**Adjustment of biaxial strain in the (001) plane to obtain a given Fermi velocity in ZrTaC2 (P4/mmm)**

At which biaxial strain in the (001) plane does the Fermi velocity of ZrTaC2 (P4/mmm) come to 7.437 ×10⁵ m/s, within a tolerance of 0.005 ×10⁵ m/s? This is established through calculations with PBE using VASP 6.6.1. For this purpose, computations are limited to the values -1.6, -0.8, 0, +0.8 and +1.6 %.

An initial calculation at 0 % yields 7.466 ×10⁵ m/s.

This value is too high, and a single run does not indicate in which direction to proceed. A second run is therefore made at +0.8 %, giving 7.438 ×10⁵ m/s.

This value lies within the tolerance, and the search concludes.